## What share of Al replaced by In brings AlNi (CsCl type) to the wanted transverse speed of sound

At which share of Al replaced by In does the transverse speed of sound of AlNi (CsCl type) reach 2.096 km/s, within 0.050 km/s? Calculations with PET-OMAD-S in UPET answer this. The available settings are 0, 33.3, 66.7 and 100 %, and no other values can be run.

The first run, at 0 %, gives 3.186 km/s.

Next comes 66.7 %, which gives 2.124 km/s. It is chosen because the first run, made at the extreme setting, gave a value that was too high, so only settings on the opposite side are left to try.

This meets the target of 2.096 km/s within the tolerance, and the search ends.